I looked for a crystal among 15 crystals of space group P-3m1 with an elastic constant C44 of 47.9 GPa, within 5.0 GPa, calculating the elastic constant C44 for one candidate at a time with PBEsol in the unnamed plane-wave code.

The table below gives the mean nearest-neighbour distance of every candidate, taken from earlier calculations.

```
candidate	mean nearest-neighbour distance (Å)
Zr2HfCN2	2.2622
Pd3Si2	2.4702
HfNb2	2.8512
K3I2Cl	3.3366
Al3Ni2Ru	2.5001
TiNbC2	2.2223
AlCo2Ge2	2.3721
In3Cu2	2.7118
Ge3SeS2	2.6934
Y3Mg2Al	3.1721
Ti3Mo3P4C2	2.3322
Al3Ni2Rh	2.5034
AgPdSn2	2.7386
Sr3SeS2	3.0108
Ti3Mo3C2N4	2.1504
```

To choose among the candidates, I relied on earlier results for crystals of space group P-3m1: in these, the elastic constant C44 is mostly lower where the mean nearest-neighbour distance is larger. The elastic constant C44 of Ti3Mo3P4C2, the first candidate, is 132.8 GPa. To bring the result down, I turned to HfNb2, which has a larger mean nearest-neighbour distance of 2.8512 Å. Its result is 21.1 GPa. Linearly, the last two results suggest a mean nearest-neighbour distance of roughly 2.7267 Å. The nearest remaining candidate, AgPdSn2 (2.7386 Å), gives 47.8 GPa. This crystal is therefore the one I was looking for.